### The strain normal to the plane of BeCl2 (Ibam) as a function of biaxial strain in the (100) plane

We search for the biaxial strain in the (100) plane that brings the strain normal to the plane of BeCl2 (Ibam) to 1.679 %, with a tolerance of 0.200 %. Each run uses r2SCAN+D3(BJ) in VASP. Only the settings -2, -1, +1 and +2 % are available for runs.

We start at +2 % and obtain -1.473 %. So far the result is too low. We know that a crystal that is stretched in a plane usually gets thinner across it. This points to +1 % as the next setting, which gives -0.761 %.

The last two runs define a line that meets the target near -2.4 %. Running at -2 %, the nearest setting, gives 1.601 %. This falls within the tolerance. The search is complete after three runs.